Search over pressure for a set lattice parameter c in TaNbN2 (P3m1)

This brief seeks the pressure that brings the lattice parameter c of TaNbN2 (P3m1) to 18.00 Å within 0.01 Å, using PET-OMat-S in UPET. No settings other than 0, 5, 10 and 20 GPa are available for calculation.

Starting at 0 GPa gives 18.13 Å. Because pressure usually shortens the lattice parameters, a value that is too high points towards 5 GPa. That setting yields 18.12 Å. The last step helped but did not reach the target. The next run, at 20 GPa, gives 18.00 Å. That meets the target of 18.00 Å within the tolerance, and the search stops after three runs.